Which of 12 crystals of space group P-6m2 that contain nitrogen has a density of 14.7 g/cm³, within 0.4 g/cm³? The density is calculated with PBE in CP2K, one candidate at a time. The following table gives the mean atomic mass, already known, for every candidate.

```
candidate	mean atomic mass (u)
GaAlN2	31.18
InAlN2	42.45
TiTaN2	64.21
ZrHfN2	74.43
W5MoN6	91.60
Ti2BrN	47.41
HfTa5N6	97.27
Ti2IN	59.16
TaNbN2	75.47
HfTa2NbN4	86.17
ZrVN2	42.55
ZnSiN2	30.37
```

Earlier results for crystals of space group P-6m2 that contain nitrogen show that a higher mean atomic mass mostly goes with a higher density. This is used to guide the choice of candidates. Starting with ZnSiN2, the result is 4.8 g/cm³. As the value lies below the target, W5MoN6 is selected, having a higher mean atomic mass of 91.60 u. It gives 14.8 g/cm³. The target, 14.7 g/cm³, is met by this crystal, which is therefore the one sought.